# Determination of the biaxial strain in the (11-20) plane at which Ta2NbCrN4 (P3m1) attains a prescribed mean nearest-neighbour distance

Calculations with PBE, performed with VASP, are used to establish at which biaxial strain in the (11-20) plane the mean nearest-neighbour distance of Ta2NbCrN4 (P3m1) comes to 1.9480 Å within 0.0007 Å. The settings open to calculation are restricted to -2.25, -1.5, -0.75 and 0 %.

The first run, at 0 %, gives 1.9535 Å.

The value obtained so far is too high. Since stretching a crystal usually moves its atoms apart, the next run is made at -1.5 %, which gives 1.9429 Å.

A linear estimate from the last two runs places the target at about -0.78 %. The run is therefore made at -0.75 %, the nearest available setting, and yields 1.9477 Å.

The tolerance is thereby met, and no further runs are needed.